# Search over the share of Si replaced by Sn for a desired lattice parameter a of Si5Ge3 (Cm)

The target is a lattice parameter a of 10.5589 Å for Si5Ge3 (Cm), to within 0.0400 Å. Runs with PBE in the unnamed plane-wave code at different values of the share of Si replaced by Sn are used to locate it. The calculations are restricted to the following settings: 0, 40, 60, 80 and 100 %.

The initial setting is 0 %, and it gives 9.6144 Å. The starting setting was at one end of the range, and the value it produced is too low. This leaves only settings on one side to try. We therefore continue with 40 %, which yields 10.4421 Å. Since the result is closer but still short of the target, we continue to 60 %, which yields 10.5502 Å. The search is therefore complete after three runs.